The search concerned Sb2Te2Se (single layer): at which biaxial strain in its plane would its band gap be 0.73 eV, within 0.01 eV? It was carried out with LDA in GPAW 26.7.0. Calculations could be performed at -0.8, 0, +0.8 and +1.6 %, and at these settings alone.

A first run was made at 0 %. It gave 0.78 eV. As the result lay above the target and the direction was not yet known, a second run was made at +0.8 %. This gave 0.73 eV. The result at +0.8 %, 0.73 eV, was close enough to 0.73 eV, and the search stopped there.